We seek the pressure at which TiRuS4 (Cmmm) has a mean nearest-neighbour distance of 2.344 Å, within 0.002 Å. The answer comes from PBE calculations in CP2K 2026.2. We can compute results at 0, 2.5, 5, 7.5 and 10 GPa, and at no other setting.

First, a run at 0 GPa. It gives 2.356 Å. A value that is too high calls for a change of setting. Since pressure usually brings the atoms closer together, the change went toward 5 GPa. This gave 2.330 Å.

A linear estimate from the last two runs points to about 2.3 GPa. We run the closest setting, 2.5 GPa, and get 2.344 Å. This matches the target within the tolerance, so the search ends after three runs.

The table below lists all runs in the order they were made.

<table>
<tr><th>pressure (GPa)</th><th>mean nearest-neighbour distance (Å)</th></tr>
<tr><td>0</td><td>2.356</td></tr>
<tr><td>5</td><td>2.330</td></tr>
<tr><td>2.5</td><td>2.344</td></tr>
</table>